Matching a target Debye temperature among crystals of space group P-6m2

The question was which of 15 crystals of space group P-6m2 had a Debye temperature of 499.84 K, within 10.00 K. The Debye temperature was calculated for one candidate at a time with SevenNet-0 in SevenNet 0.13.0.

Earlier calculations had given the mean nearest-neighbour distance for each candidate, listed in the table below.

| candidate | mean nearest-neighbour distance (Å) |
|---|---|
| VMo2N3 | 2.133 |
| AlCo2Ag | 2.566 |
| ZrHfN2 | 2.283 |
| TaRh6Mo | 2.721 |
| Ti6AlSn | 2.868 |
| Al5Co3Ru2 | 2.592 |
| TaNb3N4 | 2.215 |
| Ti2TaSiC2 | 2.232 |
| Ta2VN3 | 2.191 |
| ZnCd2O3 | 2.205 |
| W2MoC3 | 2.197 |
| LuSc2AlO6 | 2.020 |
| TiTaCN | 2.195 |
| InNi2Sb | 2.544 |
| CoCu7 | 2.369 |

The search was guided by a trend seen earlier for crystals of space group P-6m2: where the mean nearest-neighbour distance was larger, the Debye temperature was mostly lower.

The search began with CoCu7, which gave 269.02 K.

Since the value fell short of the target, the next candidate was LuSc2AlO6, with a smaller mean nearest-neighbour distance of 2.020 Å. Its result was 518.20 K.

A linear estimate from the last two results placed the target near a mean nearest-neighbour distance of 2.046 Å. The closest candidate left was VMo2N3, with 2.133 Å, which gave 544.92 K.

Against expectation, VMo2N3 moved the result away from the target, showing that the mean nearest-neighbour distance did not settle the matter. To bring the value down, Ti2TaSiC2 was calculated next, its mean nearest-neighbour distance being 2.232 Å and thus larger. The result was 506.10 K.

This was the crystal sought, and the search ended after four runs.